## Data on Y2CoAgBi2 (R3m): biaxial strain in the (0001) plane and the resulting strain normal to the plane

Runs with PBEsol in VASP 6.6.1 are used to find the biaxial strain in the (0001) plane at which Y2CoAgBi2 (R3m) has a strain normal to the plane of 1.16 %, to within 0.20 %. Calculations are available only at the following settings: -2, -1, +1 and +2 %.

The first setting tried is -1 %, and the value there is 0.83 %. Because a crystal that is stretched in a plane usually gets thinner across it, a value that is too low points the search towards -2 %, where the result is 1.72 %. Neither -2 % nor -1 %, which are neighbouring settings, gives a result within the tolerance, although the target of 1.16 % lies between their values. The better of the pair is -1 %, giving 0.83 %. Interpolating linearly, the target would be met at about -1.4 %.